I wanted to find the biaxial strain in the (0001) plane at which WS2 (P6_3/mmc) has a minimum direct gap of 3.253 eV, give or take 0.040 eV, and used PBE0 in VASP 6.6.1 to get there. All geometries had been relaxed with PBE+D3(BJ) before I ran these calculations. The only settings I can do runs at are -3, -2, -1 and 0 %.

I started at 0 % and got 3.013 eV. A run at one limit of the range gave a value that is too low. The search can only move inward from there. Next comes -1 %, with a result of 3.187 eV. The last step helped but wasn't enough, so I went further to -2 %, which comes out at 3.374 eV. So the search ends without a match. The neighbours -2 % and -1 % straddle 3.253 eV, and neither is close enough. I would report -1 %, which gave 3.187 eV, and note that a linear estimate places the target near -1.4 %.

Here are all the runs I just described, in the order I made them:

```
strain (%)  minimum direct gap (eV)
0                             3.013
-1                            3.187
-2                            3.374
```